In5Ni2Ag2Bi (P3m1): setting the lattice parameter c by changing the pressure

This search looks for the pressure at which the lattice parameter c of In5Ni2Ag2Bi (P3m1) comes to 11.522 Å, within 0.009 Å. Each run uses PBEsol in VASP 6.6.1. Only the values 0, 0.5, 1, 1.5 and 2 GPa can be sampled in the calculations.

A first run at 0 GPa yields 11.690 Å. The value so far is too high. We know that pressure usually shortens the lattice parameters. The next run therefore used 1 GPa. It gave 11.597 Å. From a straight line through the last two points, the target lies at about 1.81 GPa. The run at 2 GPa gives 11.519 Å. This result lies close enough to the target of 11.522 Å. The search stops after three runs.